Reaching a wanted band gap in WS2 (P6_3/mmc) by adjusting the uniaxial strain along z

We now ask at which uniaxial strain along z the band gap of WS2 (P6_3/mmc) reaches 0.77 eV, to within 0.01 eV, and we answer this with calculations using PBEsol in the unnamed code. We should keep in mind that runs are possible only at 0, +0.6, +1.2, +1.8, +2.4 and +3 %.

Starting at +2.4 %, we obtain 0.80 eV. This is too high, and a single run does not tell us which way to move, so we make a second run at +3 %. It gives 0.84 eV.

A straight line through the last two runs reaches the target at about +1.95 %. The nearest available setting is +1.8 %, which gives 0.77 eV. That falls within the tolerance, so no further runs are needed, and the search is complete after three runs.